## Tuning the volume per atom of CdSe (zinc blende) by biaxial strain in the (001) plane

At which biaxial strain in the (001) plane does the volume per atom of CdSe (zinc blende) come to 27.652 Å³, within 0.050 Å³? We answer this with calculations using Stillinger-Weber in LAMMPS. Only the settings -1.6, -0.8, 0, +0.8 and +1.6 % were available for the calculations.

Starting with -0.8 %, we get 27.421 Å³. The value so far is too low. Since stretching a crystal usually gives it more volume, the next setting should lie on the side that corrects this, so we try 0 %, which gives 27.681 Å³. Since the result now agrees with the target within the tolerance, no further runs are needed.